**Search over biaxial strain in the (0001) plane for a wanted mean nearest-neighbour distance of Al2SbAs (R3m)**

Runs with PBE in GPAW were made to find the biaxial strain in the (0001) plane at which Al2SbAs (R3m) had a mean nearest-neighbour distance of 2.5488 Å, within 0.0010 Å. The workflow allowed runs at -1.5, -0.75, 0, +0.75 and +1.5 % and at no other settings.

The search began at 0 %, which gave 2.5414 Å. The current value was too low, and stretching a crystal usually moves its atoms apart. Accordingly, +1.5 % was chosen as the next setting. Its run gave 2.5554 Å.

The last two runs, joined by a straight line, pointed to about +0.79 %. At +0.75 %, the closest available setting, the result was 2.5485 Å. This met the tolerance, and no further runs were needed. In total, three runs were made.